Using r2SCAN in VASP, we will search for the strain along [11-20] under uniaxial stress at which the density of ZrB2 (P6/mmm) comes to 5.93 g/cm³, allowing a deviation of 0.01 g/cm³. Before you choose, check which settings are available. The calculations exist only for 0, +1.2, +2.4 and +3.6 %.

Our first try is at 0 %, and it gives 6.07 g/cm³. So far the value is too high. Since stretching a crystal usually lowers its density, the next setting should lie on the side this points to, so we try +1.2 %. It gives 6.02 g/cm³.

Next, we draw a straight line through the last two points. It meets the target near +3.4 %, so we run at +3.6 %, the closest setting, and get 5.92 g/cm³. Since this lies within the tolerance, no further runs are needed.